Adjusting the strain along [0001] under uniaxial stress until MgZnO2 (R-3m) has the required minimum direct gap

I looked for the strain along [0001] under uniaxial stress at which the minimum direct gap of MgZnO2 (R-3m) hits 2.990 eV (tolerance 0.007 eV), using PBEsol in the unnamed code. Runs are only available at -2.25, -1.5, -0.75 and 0 %.

I started at 0 % and got 2.905 eV. -0.75 % comes next, because the first run sat at the limit of the settings and fell short, leaving only one side. It gives 2.951 eV.

A linear estimate from the last two runs points to about -1.39 %, so I ran the nearest setting, -1.5 %: 2.995 eV. Close enough to 2.990 eV, so that ends the search after three runs.